Which of the crystals of space group P2_1/c has the wanted Young's modulus?

This search looks among 12 crystals of space group P2_1/c for a Young's modulus of 45 GPa within 7 GPa. Candidates are taken one by one, and each is calculated with MACE-MPA-0 in MACE 0.3.16.

The volume per atom of each candidate is known from earlier calculations and is listed in the table below.

```
candidate  volume per atom (Å³)
LaAgTeS                    25.7
Sr2ZrHfO6                  14.1
HfNbO4                     12.5
CaSc2ZrO6                  13.1
TiWO4                      11.5
TaPO                       14.4
La2MgZrO6                  13.6
TiNbO4                     11.6
SiSnSe4                    24.6
HfZn2SnO6                  11.5
ZnAg2O2                    15.1
SiGeO4                      8.9
```

For crystals of space group P2_1/c, earlier results suggest that the Young's modulus is mostly lower where the volume per atom is larger. We use this as a guide.

1. Starting with Sr2ZrHfO6, we obtain 217 GPa.
2. This is too high, so we move to a crystal with a larger volume per atom: SiSnSe4, with 24.6 Å³. It gives 42 GPa.

The result is within the tolerance, so this is the crystal we were looking for.